We now ask at which share of Pd replaced by Pt the density of Pd (fcc) reaches 19.07 g/cm³, to within 0.50 g/cm³, and we answer this with calculations using PBEsol in GPAW 26.7.0. The only settings at which we can run the calculation are 0, 25, 50, 75 and 100 %.

At 25 %, the first calculation gives a value of 14.57 g/cm³. We are below the target and need a second point to see which way to go. At 50 % the calculation gives 16.96 g/cm³.

A straight line through the last two runs reaches the target at about 72 %. The nearest available setting is 75 %, which gives 19.28 g/cm³. Since this is within the tolerance of the target, the search ends at this point.